Finding the strain along [11-20] under uniaxial stress at which W3MoSe8 (P-6m2) reaches a given minimum direct gap

The minimum direct gap of W3MoSe8 (P-6m2) depends on the strain along [11-20] under uniaxial stress. We seek the setting that gives 1.14 eV, within 0.01 eV, using calculations with rev-vdW-DF2 in VASP. Runs may be carried out at 0, +1, +2 and +3 %, and at no other settings.

We begin at 0 %, which yields 1.25 eV. The first run was made at the extreme setting, and the value obtained is too high. Only settings on one side remain, so +1 % is taken next. It gives 1.21 eV.

A straight line through the last two runs reaches the target at about +2.8 %. The nearest available setting is +3 %, which gives 1.14 eV. This value is close enough to 1.14 eV, and the search is complete after three runs.

For reference, the table below lists every run described above, in the order in which it was made.

```
strain (%)  minimum direct gap (eV)
0                              1.25
1                              1.21
3                              1.14
```